The task is to pick out, from 14 crystals of space group R3m, one that has an effective electron mass of 0.27 mₑ within 0.03 mₑ. We calculate the effective electron mass for a single candidate at a time with PBEsol, run in Quantum ESPRESSO 7.5. The geometry of each crystal was taken from a previous relaxation, which used PBE as its method.

For each candidate we also know the band gap from previous calculations. These values are collected in the following table.

| candidate | band gap (eV) |
|---|---|
| Si9Ge5 | 0.38 |
| NaCNO | 4.37 |
| Al4AsP3 | 1.22 |
| Zn5Te3Se2 | 0.41 |
| GaInP2 | 0.45 |
| Al5As3P2 | 1.28 |
| Zn4HgS5 | 0.71 |
| Zn4CdS5 | 1.36 |
| YSc3InN5 | 0.47 |
| LiCNO | 4.66 |
| KBrO3 | 3.84 |
| InGaZnO4 | 1.03 |
| BaPbSeS | 1.61 |
| Al4SbAs3 | 0.54 |

Earlier results for crystals of space group R3m show that those with a larger band gap mostly have a larger effective electron mass as well, and we can use this to guide our choice.

The first candidate is Zn4CdS5, and the calculation gives an effective electron mass of 0.15 mₑ. To bring the value up toward the target, we pick a crystal with a larger band gap, namely BaPbSeS with 1.61 eV. It yields 0.25 mₑ. With this result we have found the crystal we were after, and no further calculations are needed. In total, the search for 0.27 mₑ took two runs.